This section follows a search through 10 films that contain hafnium for an ionisation energy of 5.9 eV, with a tolerance of 0.1 eV, where each candidate was calculated in turn with PBEsol in the unnamed code. Earlier calculations give the band gap of every candidate, and these values are collected in the following table.

| candidate | crystal structure | film | band gap (eV) |
|---|---|---|---|
| Hf2TiSi3C6(11-20) | – | 10 Å, Ti at the surface | 0.55 |
| HfSiO4(110) | I4_1/amd | 9.3 Å | 4.48 |
| HfO2(110) | Pca2_1 | 7.2 Å | 3.90 |
| MgHfIn2O6(11-20) | P-3m1 | 7.0 Å | 1.85 |
| Hf2SO3(001) | – | 10 Å, S at the surface | 2.68 |
| La2MgHfO6(11-20) | R-3 | 5.7 Å | 3.62 |
| ThHfAg2P2O2(100) | – | 8 Å, Hf at the surface | 0.24 |
| HfTiSe4(010) | Pc | 12.9 Å | 0.55 |
| HfSiC2(11-20) | R3m | 9.8 Å | 0.79 |
| Hf2Ti2TeO7(100) | – | 12 Å, Te at the surface | 0.51 |

For films that contain hafnium, previous results indicate that the ionisation energy is mostly higher when the band gap is larger, and the search made use of this.

The first candidate is ThHfAg2P2O2(100), whose ionisation energy comes out as 4.0 eV. To raise the value, the search moves to a larger band gap and takes Hf2SO3(001) (2.68 eV), which gives 7.0 eV. A linear estimate from the two latest results places the target near a band gap of 1.79 eV, so MgHfIn2O6(11-20), whose band gap of 1.85 eV is the closest among those remaining, is next. It gives 5.9 eV. The value is close enough to 5.9 eV to identify this crystal as the one sought, after three runs.